Calculations with SevenNet-0 in SevenNet were made, one candidate at a time, to find which of 9 crystals of space group Cm that contain platinum had a shear modulus of 44.8 GPa within 0.8 GPa.

Values of the formation energy from earlier calculations are given below for all candidates.

```
candidate,formation energy (eV/atom)
Al2CuPt,-0.643
TiAu4Pt4,-0.293
CoNi4Pt3Si8,-0.586
TaAgPt3,-0.427
CoNi2PtSi8,-0.424
Fe2CoPtB2,-0.245
NiCu3Pt2,-0.104
Ni7PtSiGe7,-0.351
TaAg2Pt2,-0.237
```

Earlier results for crystals of space group Cm that contain platinum showed that those with a higher formation energy mostly had a higher shear modulus. This guided the choice of candidates. For TiAu4Pt4, the first candidate, the shear modulus came out as 26.1 GPa. The value was below the target. A higher formation energy was needed, and NiCu3Pt2, at −0.104 eV/atom, gave 55.5 GPa. By a straight line through the last two points, the target lay at a formation energy of about −0.173 eV/atom. Among the remaining candidates TaAg2Pt2 was nearest (−0.237 eV/atom) and gave 45.1 GPa. This crystal met the target within the tolerance, so the search ended here.